This section determines the biaxial strain in the (0001) plane that gives MgZn7Se2S6 (P3m1) a density of 4.331 g/cm³, within 0.020 g/cm³, from PBEsol calculations in GPAW. The available settings are limited to -3, -1.5, 0, +1.5 and +3 %.

At 0 %, the first calculation yields 4.238 g/cm³. So far the result is too low. From physics, stretching a crystal usually lowers its density. This points to -3 %, and the run gives 4.412 g/cm³. A straight line through the last two runs reaches the target at about -1.6 %. The nearest available setting is -1.5 %, which gives 4.324 g/cm³. The result meets the target of 4.331 g/cm³ within the tolerance, so the search stops after three runs.